The formation energy of CaIrO3 (Cmcm) is to be brought to −1.0182 eV/atom, within 0.0300 eV/atom, by choosing the share of O replaced by S. Calculations use PBE in VASP 6.6.1. Only the settings 0, 16.7, 66.7, 83.3 and 100 % are available for calculation.

At 16.7 %, the first run yields −1.4682 eV/atom. The value lies too low. To find which way to go, the next run is at 83.3 %, and it gives −1.0171 eV/atom.

This result matches the target of −1.0182 eV/atom within the tolerance. The search ends here, after two runs. Interpolation between the runs puts exactly −1.0182 eV/atom at about 83.1 %.